A target formation energy among crystals that contain palladium

A formation energy of -0.16 eV/atom, within 0.01 eV/atom, is sought among 12 crystals that contain palladium. Candidates are calculated one after another with rev-vdW-DF2 in Quantum ESPRESSO. Each candidate's mean atomic mass is known beforehand, as listed below.

| candidate | structure | mean atomic mass (u) |
|---|---|---|
| AlPd3Pb2I2 | Imm2 | 126.81 |
| PdPtSe4 | P2/m | 102.90 |
| PdPtTe4 | P2_1/c | 135.32 |
| PdPb2 | I4/mmm | 173.61 |
| PdBrCl | Cc | 73.92 |
| AlPd3Pb2Br2 | Imm2 | 115.06 |
| PdBr2 | R-3m | 88.74 |
| PdTe2 | CdI2 type | 120.54 |
| Pd2SeS3 | Pc | 64.67 |
| PdSnSe4 | P2/m | 90.17 |
| PdPtS4 | P2_1/c | 71.62 |
| PdCl2 | C2/c | 59.11 |

The search was guided by earlier results for crystals that contain palladium. In these, the formation energy is mostly higher where the mean atomic mass is higher. The search starts with PdPtS4. The result is -0.39 eV/atom. The result is too low. The next crystal, PdPtTe4, has a higher mean atomic mass of 135.32 u. It yields -0.25 eV/atom. This is too low. A crystal with a higher mean atomic mass is next. This is PdPb2, with a mean atomic mass of 173.61 u. It gives -0.16 eV/atom. This crystal is the one sought. The search needed three runs in total.